**The density as a criterion for choosing among crystals that contain iron**

We seek, among 10 crystals that contain iron, a crystal whose density is 6.1 g/cm³, to within 0.4 g/cm³. Candidates are calculated one after another with PBE in VASP 6.6.1.

The candidates and their known mean atomic masses appear in the table.

```
candidate    structure  mean atomic mass (u)
NbFe3Sn          Pm-3m                    76
FeBr4            P-43m                    75
FePt2            P-3m1                   149
Fe2PbO          P4/nmm                    84
ZnFe2      cubic Laves                    59
FeB2            P6/mmm                    26
FePt              Amm2                   125
Sc3Fe       Cu3Au type                    48
Fe2Pt        CdI2 type                   102
Fe4Si           P6/mmm                    50
```

Earlier results for crystals that contain iron show that those with a higher mean atomic mass mostly have a higher density. This trend guides the choice of the next candidate. For FeBr4, the first candidate, the calculation yields 3.5 g/cm³. This is too low, so a crystal with a higher mean atomic mass comes next. It is Fe2PbO, with a mean atomic mass of 84 u, and it gives 9.2 g/cm³. The last two results define a straight line. It reaches the target at a mean atomic mass of roughly 79 u, so NbFe3Sn, at 76 u, is next. Its value is 6.2 g/cm³. The tolerance is satisfied. The search ends with this crystal.